### Finding the right share of Cl replaced by Br for the band gap of KCl (rock salt)

This search looks for the share of Cl replaced by Br that gives KCl (rock salt) a band gap of 4.85 eV, within 0.04 eV. Each run is a calculation with PBEsol in the unnamed code. The calculations could be run only at 0, 25, 50, 75 and 100 %.

We start at 100 %. The result is 4.34 eV. Starting at one end of the range gave a value below the target. The search can now only go in one direction. It continues with 75 %. The result there is 4.49 eV. A straight line through the last two runs reaches the target at about 15 %. The nearest available setting is 25 %, which gives 4.85 eV. This result is close enough to the target of 4.85 eV. The search is over after three runs.